Goal: the pressure that brings the volume per atom of ScInN2 (P4/mmm) to 12.11 Å³, within 0.01 Å³. Each run is a calculation with SevenNet-0 in SevenNet. For reference, the settings that can be run are 0, 1.5, 3 and 4.5 GPa. Values in between cannot be computed directly.

At 0 GPa the result is 12.30 Å³. So far the result is too high. It is known that pressure lowers the volume per atom. That points to 3 GPa as the next setting, and it gives 12.11 Å³. This lies within the tolerance of the target, so the search ends here.